The goal is to find the share of Sn replaced by W at which the density for SnO2 (rutile) comes to 7.31 g/cm³, within 0.20 g/cm³. I ran PBE calculations in Quantum ESPRESSO at several settings. The calculations can only be done at 0, 25, 75 and 100 %. Any answer has to come from that set.

Starting at 100 %, the result is 10.57 g/cm³. That first value was too high, and because it came from the setting at the edge of the range, there's just one direction left to try. 25 % came next and gave 7.25 g/cm³. Good enough, as it's inside the tolerance, and the search ends there.